The goal is a volume per atom of 12.4 Å³, with a tolerance of 0.7 Å³, among 12 crystals that contain tin. We work through them one by one with LDA calculations in SIESTA.

We start with the mean atomic mass, which is known for all of them.

| candidate | structure | mean atomic mass (u) |
|---|---|---|
| CaLi2SnO4 | P-3m1 | 29.58 |
| SnPbTeSe | P4/nmm | 133.12 |
| Mg2Sn | antifluorite | 55.77 |
| Sn2Pb2SeS3 | Cm | 103.37 |
| CaSn3Te4 | Pm-3m | 113.33 |
| SiGeSn2O8 | I-4m2 | 38.84 |
| CoCuAu4Sn2 | I4mm | 143.47 |
| Cs2SnI5Br | I4mm | 122.10 |
| PtSnTe4 | P2/m | 137.36 |
| ZnSnO2 | P4/nmm | 54.02 |
| Co2IrSn3 | Cmmm | 111.04 |
| NiAg10PdSn4 | Fmm2 | 107.42 |

Earlier results for crystals that contain tin show that those with a higher mean atomic mass mostly have a larger volume per atom. That gives us a way to choose the next candidate.

So we try NiAg10PdSn4 first, and the volume per atom is 16.9 Å³.

The result is above the target, so we pick a crystal with a lower mean atomic mass, namely Mg2Sn at 55.77 u, and get 25.0 Å³.

Against what the rule of thumb suggests, Mg2Sn takes us further from the target, which shows the mean atomic mass isn't the whole story. We're over the target, so the next candidate should have a lower mean atomic mass. CaLi2SnO4 has 29.58 u, and it comes out at 12.6 Å³.

That is within the tolerance, so this crystal is the one we were looking for, found after three runs.